The search covers 11 crystals of space group P-3m1, with the aim of finding a formation energy of −2.15 eV/atom (tolerance 0.07 eV/atom). Candidates were calculated one after another with MACE-MPA-0 in MACE 0.3.16. The candidates and their mean nearest-neighbour distances, as obtained in earlier calculations, are as follows.

```
candidate    mean nearest-neighbour distance (Å)
KAg3O2                                     2.331
Ba2MnSiS6                                  2.538
Ba3Sc2HfO9                                 2.269
AlAuS2                                     2.528
LuIn2BiO6                                  2.175
CoCu2Pd3Sn6                                2.657
Zr3CN2                                     2.307
SnPb2Se3                                   3.072
Ti3CN2                                     2.119
TaAlN2                                     2.090
Al2GaInS6                                  2.416
```

The choice of candidates relied on earlier results for crystals of space group P-3m1, in which the formation energy is mostly higher where the mean nearest-neighbour distance is larger.

The search starts with Ba2MnSiS6, which gives −1.17 eV/atom. The result is too high. The next candidate, LuIn2BiO6, has a smaller mean nearest-neighbour distance (2.175 Å) and gives −2.13 eV/atom. This crystal is the one sought, and the search ends after two runs.